This search covered 9 crystals of two elements and sought a density of 3.9 g/cm³, within 0.2 g/cm³. Each candidate was calculated individually with PBE using GPAW 26.7.0.

The previously known mean atomic mass of the candidates is tabulated below.

```
candidate    structure  mean atomic mass (u)
LuY               R-3m                 131.9
MgO        zinc blende                  20.2
LiZr            P4/nmm                  49.1
CuS        zinc blende                  47.8
MoP             I4_1md                  63.5
ZrNi2      cubic Laves                  69.5
Al2Ge        CdI2 type                  42.2
BaS          CsCl type                  84.7
Ru2Mo             C2/c                  99.4
```

Candidates were chosen according to earlier findings for crystals of two elements, in which a higher mean atomic mass mostly accompanied a higher density.

The calculation for BaS, the first candidate, yielded 4.9 g/cm³. To lower the result, we selected ZrNi2, whose mean atomic mass of 69.5 u was lower, and obtained 8.2 g/cm³. The result for ZrNi2 moved away from the target, contrary to the rule of thumb, so the mean atomic mass did not determine the outcome alone. The search continued. As the result was too high, MgO followed, with a lower mean atomic mass of 20.2 u. It gave 2.7 g/cm³. Drawing a straight line through the last two results gave an estimated mean atomic mass of about 31.0 u. The closest remaining candidate was Al2Ge, with 42.2 u, which gave 4.0 g/cm³. This crystal was accordingly the one sought, and no further candidates were examined after four runs.